Here the task is to find, among 11 films that contain zinc, a crystal with an ionisation energy of 5.915 eV, within 0.100 eV. The ionisation energy is calculated in GPAW with HSE06@PBE, candidate by candidate. Relaxation of the crystal structures had been done with PBE before the present calculations.

For each candidate the band gap is already known from earlier work of this kind and appears in the table that follows.

| candidate | crystal structure | film | band gap (eV) |
|---|---|---|---|
| ZnCdHgTe3(010) | Cm | 9.2 Å | 1.78 |
| ZnCd2Te3(11-20) | P3m1 | 4.6 Å | 2.72 |
| ZnSiP2(110) | I-42d | 5.7 Å | 0.93 |
| Zn2SeS(10-10) | P6_3mc | 3.4 Å | 3.34 |
| YZnAsO(100) | P4/nmm | 7.9 Å | 1.60 |
| ZnAs(010) | Pbca | 3.7 Å | 1.70 |
| Ba3ZnP2S(110) | P4/mmm | 9.9 Å | 1.16 |
| Zn2CdSe2S(010) | Cm | 8.1 Å | 2.67 |
| Zn4TeSeS2(010) | Cm | 6.1 Å | 2.98 |
| Na2ZnGeO4(010) | C2/m | 6.1 Å | 4.09 |
| Zn4SeS3(10-10) | – | 13 Å, Se at the surface | 2.72 |

Previous results for films that contain zinc show band gap and ionisation energy rising mostly together, those with a larger band gap having a higher ionisation energy. This guides the selection.

First, Zn2SeS(10-10) is calculated. Its ionisation energy comes out as 6.544 eV. To bring the value down, a crystal with a smaller band gap is needed. ZnCd2Te3(11-20), with 2.72 eV, gives 5.901 eV. This crystal meets the target, and the search ends after two runs.